Biaxial strain in the (0001) plane and the volume per atom of W2MoN3 (R3)

This section asks one question. What biaxial strain in the (0001) plane gives W2MoN3 (R3) a volume per atom of 11.645 Å³, within 0.020 Å³? Runs with PET-MAD-S 1.6 in UPET settle it. The available settings are -1.6, -0.8, 0, +0.8 and +1.6 %. No others can be used.

At 0 %, the first run yields 11.846 Å³. The value so far is too high. It is known that stretching a crystal usually gives it more volume. The next run therefore used -1.6 % and gave 11.654 Å³. This is close enough to the target of 11.645 Å³. The search stops here.